**Searching among crystals that contain boron for a given formation energy**

The task was to find which of 13 crystals that contain boron had a formation energy of −0.580 eV/atom, within 0.050 eV/atom. The formation energy was calculated with r2SCAN+rVV10 in VASP for one candidate at a time.

Earlier calculations had given the volume per atom for each candidate, as shown in the following table.

| candidate | structure | volume per atom (Å³) |
|---|---|---|
| ScGa2BN4 | P3m1 | 9.925 |
| B2PN | C2/m | 12.359 |
| ScB2N3 | Cmcm | 9.187 |
| Al2B4Sb3N3 | Amm2 | 16.750 |
| AlB3Sb2N2 | P3m1 | 14.580 |
| Ga3B3AsN5 | P3m1 | 10.080 |
| B3AsN2 | R32 | 13.221 |
| B2PN | Pm | 12.507 |
| AlBN2 | C2/m | 10.908 |
| AlBSbAs | P3m1 | 20.605 |
| TaBC2 | P6_3mc | 10.577 |
| B4PN3 | Imm2 | 10.786 |
| PtB | P6_3/mmc | 11.208 |

Earlier results showed a trend for crystals that contain boron: those with a larger volume per atom mostly had a higher formation energy. This guided which candidate was tried. The first candidate was AlBSbAs, with a calculated formation energy of −0.030 eV/atom. Because the result was too high, the search turned to a smaller volume per atom. Al2B4Sb3N3, with a volume per atom of 16.750 Å³, gave 0.322 eV/atom. The result for Al2B4Sb3N3 moved away from the target, against the rule of thumb, which showed that the volume per atom was not all that mattered. The search continued. To bring the value down, a candidate with a smaller volume per atom was needed. The choice was PtB, at 11.208 Å³, and its result was 0.198 eV/atom. This was too high, so a crystal with a smaller volume per atom was chosen next: ScB2N3, whose volume per atom was 9.187 Å³. It gave −1.077 eV/atom. A straight line through the last two results put the target at a volume per atom of about 9.975 Å³. Of the remaining candidates, ScGa2BN4 came closest, with 9.925 Å³, and it gave −0.753 eV/atom. The last two results, joined by a straight line, pointed to a volume per atom of about 10.319 Å³. The next candidate was therefore Ga3B3AsN5, with 10.080 Å³, and it gave −0.533 eV/atom. This crystal was therefore the one sought, found after six runs.